**Identifying one of the crystals of space group P4/m with a specified bulk modulus**

This entry records a search among 9 crystals of space group P4/m for one with a bulk modulus of 105.92 GPa, to within 4.00 GPa. Candidates are calculated one after another using PET-OMat-S in UPET 0.3.1. The table below lists the mean nearest-neighbour distance of the candidates, taken from previous calculations.

| candidate | mean nearest-neighbour distance (Å) |
|---|---|
| Li2TaSbO6 | 2.06 |
| HfTi5Sn4 | 2.79 |
| Li2TaAsO6 | 1.97 |
| Li4GaNi5 | 2.43 |
| BaSrCa8 | 3.92 |
| Al5Rh4Ru | 2.58 |
| MgHf11Si8 | 2.62 |
| Li2TaPO6 | 1.89 |
| Ga3Mo2 | 2.58 |

Previous results for crystals of space group P4/m point to an opposing tendency, namely that a larger mean nearest-neighbour distance mostly accompanies a lower bulk modulus. This informs the choice.

The first calculation, for Li2TaAsO6, yielded 162.15 GPa.

The result exceeds the target. The next candidate is therefore Ga3Mo2, whose mean nearest-neighbour distance is larger at 2.58 Å. Its result was 149.77 GPa.

Too high. Following the rule of thumb, HfTi5Sn4 was chosen next for its larger mean nearest-neighbour distance of 2.79 Å, and it gave 103.41 GPa.

The result matches the target of 105.92 GPa, so this is the crystal that was looked for. The search took three runs.